Using PBEsol in VASP, we calculated the density for one candidate at a time in order to find which of 11 crystals of the CsCl type that contain lead reaches 8.2 g/cm³ within 0.2 g/cm³.

The candidates and their known mean atomic masses are listed in the table below.

```
candidate,mean atomic mass (u)
PbS,120
CoPb,133
AgPb,158
IrPb,200
HfPb,193
SiPb,118
InPb,161
ZrPb,149
MnPb,131
RhPb,155
LiPb,107
```

For crystals of the CsCl type that contain lead, previous calculations indicate that those with a higher mean atomic mass mostly also have a higher density, and the next candidate was chosen on this basis. For the first candidate, HfPb, the calculation gave 14.2 g/cm³. To lower the value, a candidate with a lower mean atomic mass was selected. MnPb, with 131 u, gave 10.5 g/cm³. With the result above the target, the search moved to SiPb, whose mean atomic mass is lower at 118 u, and obtained 8.6 g/cm³. The result lies above the target. The next candidate, LiPb, has a lower mean atomic mass (107 u) and gave 8.2 g/cm³. As the value lies within the tolerance, this is the crystal sought, found after four runs.